We look for the thickness of a film with (11-20) faces that brings the minimum direct gap of Zn2SeS (P3m1) to 2.75 eV, within 0.04 eV, calculating each setting with r2SCAN in VASP. The settings available for the runs are 3.9, 5.8, 7.8 and 9.7 Å, and no others.

We start at 7.8 Å and get 2.92 eV. That is too high. One run does not show which way to go, so a second run follows at 5.8 Å. It gives 3.02 eV. The last step made things worse, so the next setting, 9.7 Å, lies on the other side. It gives 2.73 eV. This is within the tolerance, so the search ends here.